Search over biaxial strain in the (001) plane for a given mean nearest-neighbour distance in Si2GeSn3N8 (Pm)

PET-OMAD-S calculations in UPET are used to find at which biaxial strain in the (001) plane the mean nearest-neighbour distance of Si2GeSn3N8 (Pm) equals 1.8342 Å, within 0.0004 Å. Calculations can be carried out only at the following settings: -2.25, -1.5, -0.75 and 0 %.

At −1.5 %, the first run gives 1.8368 Å.

Physically, stretching a crystal usually moves its atoms apart. The value so far being too high, the next run uses −2.25 % and produces 1.8341 Å. The search is complete, since this value is within the tolerance.